### Which of the crystals of space group P2_1 reaches a given density

This part of the data set asks which of 9 crystals of space group P2_1 has a density of 10.48 g/cm³, within 0.20 g/cm³. The density is calculated for one candidate at a time with PBEsol in VASP. The table below lists the mean atomic mass of each candidate, which was known before the search began.

```
candidate    mean atomic mass (u)
VPb2Se2ClO8                  56.2
Na5YSe2S2                    42.6
Ir2SbAsS2                   107.5
Pd2Sb2PI                    102.4
AlInAsN3                     43.1
InCo2As                      76.9
Cu3PS4                       43.7
LaNbO4                       49.3
GaAsP2Se6                    68.0
```

The choice of candidates is guided by earlier results for crystals of space group P2_1. In these, a higher mean atomic mass has mostly come with a higher density.

First, GaAsP2Se6 is calculated. Its density is 4.76 g/cm³. Too low, so the next choice is Ir2SbAsS2, whose mean atomic mass is higher (107.5 u). The result is 10.38 g/cm³. It matches the target of 10.48 g/cm³, so the search ends here.